Which biaxial strain in the (001) plane gives ZnGeN2 (Pna2_1) a mean nearest-neighbour distance of 1.899 Å, to a tolerance of 0.003 Å? Runs with PET-OMAD-S in UPET 0.3.1 settle the question. The available runs are limited to the settings -3, -1.5, 0, +1.5 and +3 %.

The search begins at -1.5 %, which gives 1.885 Å.

Given that stretching a crystal usually moves its atoms apart, a value that is too low points towards 0 %. The run at that setting gives 1.899 Å. This falls within the tolerance of the target, so the search ends.